## Tuning the maximum zone-centre vibration frequency of GaP (wurtzite) by share of P replaced by N

For GaP (wurtzite), the maximum zone-centre vibration frequency depends on the share of P replaced by N. Using PBE in the unnamed code, we search for the share of P replaced by N that gives 587.9 cm⁻¹, within 10.0 cm⁻¹. Consider only 0, 16.7, 66.7, 83.3 and 100 %, since runs at any other setting are not possible here.

Start with 100 %. The result is 656.6 cm⁻¹.
The first value is too high, and it was obtained at an end of the range. Only one direction is left. Setting 83.3 % gives 624.5 cm⁻¹.
A straight line through the last two runs reaches the target at about 64 %. The nearest available setting is 66.7 %, which gives 584.1 cm⁻¹.
This meets the target of 587.9 cm⁻¹ within the tolerance. The search ends after three runs.

The complete sequence of runs is summarized below.

| share replaced (%) | max. vibration at Γ (cm⁻¹) |
|---|---|
| 100 | 656.6 |
| 83.3 | 624.5 |
| 66.7 | 584.1 |